This section determines the biaxial strain in the (11-20) plane that brings the density of ZrMoN2 (P-3m1) to 8.12 g/cm³ within 0.02 g/cm³. The calculations use PET-OMat-S in UPET 0.3.1. The setting must come from the list -1.5, 0, +1.5 and +3 %, as these are the only values at which a run is possible.

A first calculation at 0 % returns 7.98 g/cm³. So far the value is too low. Given that stretching a crystal usually lowers its density, the search turns to -1.5 %, where the calculation yields 8.11 g/cm³. This lies within the tolerance, and the search ends after two runs.